# On the choice of thickness of a film with (10-10) faces for a specified minimum direct gap in AlInCu2O4 (P-3m1)

This section determines, by calculation with PBE+D3(BJ) in SIESTA 5.4.2, the thickness of a film with (10-10) faces that gives AlInCu2O4 (P-3m1) a minimum direct gap of 1.3 eV to within 0.1 eV. All calculations use structures relaxed beforehand with PBEsol. At settings other than 5.3, 8, 10.6 and 13.3 Å, no runs could be done.

At 13.3 Å, the first calculation yields 0.8 eV. The first run was made at one end of the available range of settings, and its value was too low. Only settings on one side therefore remain, and the next run, at 8 Å, gives 1.0 eV. The last step went in the right direction but not far enough. The next run is at 5.3 Å, further along, and gives 1.3 eV. The result therefore agrees with the target of 1.3 eV within the tolerance, and no further run is needed.